## Tuning the in-plane stress of Pt8Si7Ge (Pm) by biaxial strain in the (001) plane

The question was at which biaxial strain in the (001) plane the in-plane stress of Pt8Si7Ge (Pm) reaches -5.983 GPa, within 0.600 GPa. We answered it with PBE calculations in VASP. The possible settings were -2.4, -1.2, +1.2 and +2.4 %, and runs were restricted to these.

We started at +1.2 %, which gave 3.177 GPa. Because more stretching needs more tensile stress and the last result was too high, the next setting followed directly: -2.4 %. Its run gave -6.313 GPa. That result met the target of -5.983 GPa, and no further runs were made.